## Finding the biaxial strain in the (001) plane that gives LaNi2 (cubic Laves) the wanted volume per atom

The question was at which biaxial strain in the (001) plane the volume per atom of LaNi2 (cubic Laves) comes to 15.620 Å³, within 0.020 Å³. I answered it by calculations with PET-OMAD-S in UPET. Only the settings -4.5, -3, -1.5 and 0 % can be run, and no values in between.

A first run at 0 % gave a value of 15.774 Å³.

With the result too high, I relied on the fact that stretching a crystal usually gives it more volume. That points towards -3 %, which gave 15.470 Å³.

The last two runs, joined by a straight line, suggest about -1.5 %. At -1.5 %, the nearest setting available, the result was 15.633 Å³.

As this is within the tolerance, no further runs were needed. The search took three runs in total.